## Volume per atom across crystals that contain aluminium and choice of a crystal with the wanted value

Which of 12 crystals that contain aluminium has a volume per atom of 15.88 Å³, within 0.50 Å³? To answer this, the volume per atom was calculated for one candidate at a time with r2SCAN in GPAW 26.7.0. Each candidate's mean atomic mass, known before the search, is shown below.

| candidate | structure | mean atomic mass (u) |
|---|---|---|
| Al2Ga2SbAs2P | Cm | 62 |
| Al3CuAs2Se2 | P-4m2 | 57 |
| Zr3Al | P6_3/mmc | 75 |
| Al3Sb2N | P3m1 | 56 |
| TaNbAl6 | P4/nmm | 54 |
| Al2CuAgTe4 | I-4 | 92 |
| Hf2AlC | Imm2 | 99 |
| AlIn5As4P2 | Pmm2 | 80 |
| AlAgSe2 | R3m | 73 |
| AlCuSe2 | Pmn2_1 | 62 |
| AlIn3N4 | Pc | 53 |
| Al2Ni | Immm | 38 |

For crystals that contain aluminium, earlier results indicate that the volume per atom is mostly larger where the mean atomic mass is higher. This relation was used to choose candidates.

The first candidate is Al2Ga2SbAs2P, with a calculated volume per atom of 23.77 Å³. As the value is above the target, AlIn3N4 is chosen next for its lower mean atomic mass of 53 u, and it gives 14.11 Å³. Since the value is below the target, the next choice is Al3CuAs2Se2, whose mean atomic mass is higher at 57 u. The result is 22.33 Å³. From a straight line through the two most recent results, the target corresponds to a mean atomic mass of roughly 54 u. The nearest remaining candidate, TaNbAl6 (54 u), gives 15.72 Å³. The search thus ends with this crystal, which meets the target within the tolerance.